I want to find the biaxial strain in the (001) plane at which Ti2Al3IrRu4 (P4mm) has a mean nearest-neighbour distance of 2.5729 Å, to within 0.0020 Å. The runs use PBEsol in VASP. Runs are possible only at the following settings: -2.4, -1.6, -0.8 and 0 %.

Starting at 0 %, the calculation gives 2.5867 Å. So far the result is too high. It is known that stretching a crystal usually moves its atoms apart. That points to -0.8 % as the next setting, and it gives 2.5780 Å. A straight line through the last two runs reaches the target at about -1.27 %. The nearest available setting is -1.6 %, which gives 2.5696 Å. The search ends without a match. The target of 2.5729 Å lies between the results of -1.6 % and -0.8 %, which are neighbours among the available settings, yet both fall outside the tolerance. -1.6 % comes closest, at 2.5696 Å. Interpolating linearly between the two gives about -1.29 % for the target.